Tuning the film height of CrGeTe3 (single layer) through the biaxial strain in its plane

The question was at which biaxial strain in its plane the film height of CrGeTe3 (single layer) reached 3.411 Å, within 0.007 Å. We answered it with PBE calculations in GPAW 26.7.0. Runs were possible only at 0, +1, +2 and +4 %.

First we tried 0 %. That gave 3.445 Å. The first run sat at the edge of the available settings, and its value came out too high. That left one side to search. +1 % came next and gave 3.409 Å. That fell within the tolerance. No further run was needed. By interpolation, exactly 3.411 Å corresponded to about +0.94 %.